For ZrTi3O8 (P-4m2), the biaxial strain in the (110) plane is changed until the mean nearest-neighbour distance is 1.938 Å, within 0.002 Å. All runs are done with rigid-ion Morse in LAMMPS. Only the values -3.6, -2.4, -1.2 and 0 % can be sampled in the calculations.

At 0 %, the first run gives 1.969 Å. The last value was too high. It is known that stretching a crystal usually moves its atoms apart. This points to -2.4 % as the next setting. The run gave 1.946 Å.

A straight line through the last two runs reaches the target at about -3.2 %. The nearest available setting is -3.6 %, which gives 1.934 Å. The search stops here with no result within the tolerance. The neighbouring settings -3.6 % and -2.4 % bracket the target of 1.938 Å. The closer one is -3.6 %, at 1.934 Å. A linear estimate between them puts the target at about -3.2 %.